A target electron affinity among films that contain aluminium

Among 11 films that contain aluminium, the aim is to find one with an electron affinity of 3.98 eV, within 0.08 eV, by calculating the electron affinity with r2SCAN+D3(BJ) in VASP for one candidate after another. The crystal structures had been relaxed with PBEsol before these calculations.

For each candidate, earlier calculations give the band gap shown in the table.

```
candidate	crystal structure	film	band gap (eV)
Al2BAs3(010)	–	11 Å, As at the surface	0.80
Al3GaO6(0001)	–	9 Å, Ga at the surface	4.61
Al4C3(11-20)	R-3m	8.3 Å	1.22
Al2InAsP2(100)	Imm2	8.0 Å	1.61
AlInAsP(11-20)	P3m1	8.2 Å	1.98
Al3As2P(11-20)	P3m1	4.0 Å	2.34
Al2O3(0001)	–	9 Å, Al at the surface	5.69
AlAs(110)	–	14 Å, As at the surface	1.15
Al2GaSb2As(100)	Imm2	8.5 Å	1.08
Al2BAs2P(010)	–	11 Å, P at the surface	0.93
AlGaO3(100)	–	12 Å, Al at the surface	3.86
```

The choice is guided by earlier results for films that contain aluminium: in these, a larger band gap mostly comes with a smaller electron affinity.

For Al3GaO6(0001), the first candidate, the result is 2.07 eV.

Too low a result calls for a smaller band gap, and Al4C3(11-20), with 1.22 eV, gives 3.69 eV.

That is too low, so a crystal with a smaller band gap comes next: Al2BAs3(010), whose band gap is 0.80 eV. It gives 4.04 eV.

The crystal thus meets the target within the tolerance, and the search ended.